The aim is to find the share of P replaced by Bi at which GaP (zinc blende) has a gap between filled and empty levels of 1.02 eV, within 0.05 eV. Each run is an SOGGA11 calculation in VASP 6.6.1. Calculations are limited to 0, 3.7, 6.25 and 12.5 %.

A first calculation at 6.25 % yields 0.63 eV.

The value is too low, and a single point gives no direction. A second run at 3.7 % gives 0.78 eV.

Still short of the target in the same direction, so the next run is at 0 %. It gives 1.04 eV.

This is within the tolerance, and the search ends after three runs.